For Sn3Se2S (P-3m1), we searched for the pressure that brings the mean nearest-neighbour distance to 2.9045 Å, allowing a deviation of 0.0030 Å, using PBEsol as implemented in VASP 6.6.1. Runs are available at 0, 1.5, 3 and 4.5 GPa and at no other settings.

Our first calculation was done at 0 GPa. It yields 2.9275 Å. The value so far is too high. Since pressure usually brings the atoms closer together, the next run moved to 1.5 GPa, which gave 2.9030 Å. The result falls within the tolerance, so this setting is the one we keep. If we interpolate between the calculated points, a value of exactly 2.9045 Å corresponds to about 1.41 GPa.